We calculate the minimum optical phonon frequency of 12 crystals of three elements with PET-OMat-S in UPET 0.3.1, one candidate at a time, until one comes within 3 cm⁻¹ of 30 cm⁻¹.

The table below lists the bulk modulus of each candidate, taken from earlier calculations.

| candidate | structure | bulk modulus (GPa) |
|---|---|---|
| AlNiPt | I4mm | 182 |
| ZnRhP2 | R3m | 88 |
| Fe7Co6Ni | P2/m | 172 |
| In3Bi2P | P3m1 | 34 |
| Ni8Si5Ge3 | Pm | 152 |
| Ga6PN5 | P3m1 | 135 |
| AlGaBi2 | P3m1 | 36 |
| Zn4SnS5 | R3m | 61 |
| Ta3WO8 | Cmmm | 219 |
| CoRu3Si8 | R-3m | 166 |
| BeCd2Se3 | Cc | 52 |
| Al4As3P | P-43m | 71 |

For crystals of three elements, earlier calculations suggest that bulk modulus and minimum optical phonon frequency tend to rise together. The choice of the next candidate follows this trend. The first candidate is AlNiPt, and its minimum optical phonon frequency comes out at 126 cm⁻¹. Too high, so we pick a candidate with a lower bulk modulus. In3Bi2P has 34 GPa and gives 18 cm⁻¹. Drawing a straight line through the two latest results, we expect the target near a bulk modulus of 50 GPa. The closest remaining candidate is BeCd2Se3 (52 GPa), which gives 42 cm⁻¹. A straight line through the last two results puts the target at a bulk modulus of about 43 GPa. Of the candidates left, AlGaBi2 comes nearest with 36 GPa, and it gives 29 cm⁻¹. The result lies within the tolerance, which makes this crystal the answer.